Which of 12 crystals of three elements has a band gap of 3.7 eV, to within 0.1 eV, is determined by calculating one candidate after another with HSE06 in VASP 6.6.1.

Known values of the mean atomic mass are collected for every candidate in the table below.

```
candidate          mean atomic mass (u)
Li3BiO4 (I-42m)                   36.72
GaAgTe2 (I-42d)                  108.20
Sb3As5Te6 (Pm)                   107.53
In3As2P (I-4m2)                   87.55
Al2PtIr (Heusler)                110.32
CsPbI3 (Cmcm)                    144.16
SrSnO3 (Imma)                     50.87
GaAgTe2 (P-4m2)                  108.20
Be4SO3 (Imma)                     14.51
In2BP3 (Imm2)                     55.56
HfTi3Se8 (P1)                     79.49
ZnGeO3 (R3c)                      37.20
```

Earlier results for crystals of three elements show that those with a higher mean atomic mass mostly have a smaller band gap. This was used to guide the choice of candidates.

Starting with GaAgTe2 (I-42d), a value of 1.2 eV is obtained. This result is too low, so a crystal with a lower mean atomic mass is taken next: SrSnO3, with a mean atomic mass of 50.87 u. It gives 3.5 eV. A straight line through the last two results places the target at a mean atomic mass of about 45.88 u. Of the remaining candidates, ZnGeO3 (37.20 u) comes closest and gives 3.7 eV. This crystal is thus the one sought, and no further candidates were calculated. In total, three runs were made.